For In6As5N (P31m), the task is to find the biaxial strain in the (0001) plane at which the density equals 5.704 g/cm³ to within 0.020 g/cm³. The runs below are PBEsol calculations done in VASP 6.6.1. Keep in mind that the settings are fixed in advance. Only -2.4, -1.2, 0, +1.2 and +2.4 % can be used.

We start at −2.4 %. This gives 6.036 g/cm³. To correct a value that is too high, we use the fact that stretching a crystal usually lowers its density. This leads to −1.2 %, and the run gives 5.934 g/cm³. A linear estimate from the last two runs puts the target near +1.5 %. The nearest setting we can use is +1.2 %. It gives 5.738 g/cm³. Since the last step fell short of the target, we go on to +2.4 %. The result is 5.643 g/cm³. Neither +1.2 % nor +2.4 % gives a result within the tolerance, although 5.704 g/cm³ lies between their results and no setting exists between them. Of the two, +1.2 % is closer, with 5.738 g/cm³. If we draw a straight line between the two results, it meets the target at about +1.6 %.